Which of the crystals that contain silicon has the longitudinal speed of sound we want

I used PET-OMAD-S in UPET to find which of 12 crystals that contain silicon reaches a longitudinal speed of sound of 7.777 km/s. The tolerance was 0.200 km/s, and each run covered one candidate.

I looked up the mean nearest-neighbour distance for each candidate in earlier calculations. The table below lists them.

```
candidate       structure  mean nearest-neighbour distance (Å)
Ti2NbVPdSi3          Pmmm                               2.5944
SiPb2            fluorite                               3.0234
SiGe4Sn8Pb3          P3m1                               2.6478
Si3Ge4Pb             Pmm2                               2.4359
TaSi3C4                Cm                               1.7847
Hf2SiGeO8            Pmmm                               1.9263
WSiN2                P3m1                               1.8201
Ti10SiGe5            Amm2                               2.5570
Pt3WSi4                Pm                               2.4547
Si5GeC2             P-42m                               2.0576
TiPtSi       half-Heusler                               2.5292
Pt4Si3Ge           Pmc2_1                               2.4319
```

Earlier results tell us something about crystals that contain silicon. When the mean nearest-neighbour distance is larger, the longitudinal speed of sound is mostly lower. I relied on that.

The first candidate is Pt4Si3Ge. Its longitudinal speed of sound comes out as 4.510 km/s. This falls short. TaSi3C4 has a smaller mean nearest-neighbour distance, 1.7847 Å, so I tried it next. It gives 7.686 km/s. That matches the target of 7.777 km/s. The search ends with this crystal, after two runs.